## Mean nearest-neighbour distance of AlAs (zinc blende) as a function of share of As replaced by Sb

Search for the share of As replaced by Sb that brings the mean nearest-neighbour distance of AlAs (zinc blende) to 2.5885 Å, within 0.0100 Å. The values are calculated with PBE in VASP 6.6.1. Only the following settings are available: 0, 25, 50, 75 and 100 %.

At 0 %, the first run gives 2.4821 Å. A value that is too low at an end setting leaves one direction open. The search takes that direction. 25 % gives 2.5228 Å. By a linear estimate the target lies near 65 %. The nearest setting available is 75 %. Result: 2.5938 Å. The target was 2.5885 Å. This result is within the tolerance, so the search ends.